Pressure required for a target density in Al3In2As3P2 (R3m)

A target density of 4.567 g/cm³, with a tolerance of 0.020 g/cm³, is set for Al3In2As3P2 (R3m). The required pressure is located by calculations with PBEsol+D3 in SIESTA. Runs are possible only at the following settings: 0, 2, 4 and 8 GPa.

A value of 4.268 g/cm³ results from the initial run at 2 GPa. The value obtained so far is too low. Since pressure raises the density, 4 GPa was run next, and 4.372 g/cm³ was obtained.

By linear estimate, the target should be reached at about 7.8 GPa. The next run is therefore made at 8 GPa, which gives 4.560 g/cm³. This lies within the tolerance of the target, and the search is stopped here.